**Finding the share of Si replaced by Sb that gives Si5Ge3 (P-43m) the lattice parameter a we want**

The question here is simple: which share of Si replaced by Sb gives Si5Ge3 (P-43m) a lattice parameter a of 5.60 Å, to within 0.01 Å? We answer it step by step with PET-OMat-S calculations in UPET 0.3.1. Each calculation has to use one of the settings listed here: 0, 5, 10 and 20 %.

At 10 %, the first run comes out at 5.64 Å. That is too high, and a single run cannot tell us which way to go, so we make a second run at 5 %. It gives 5.60 Å. The result is close enough to the target value of 5.60 Å, so no further runs are needed.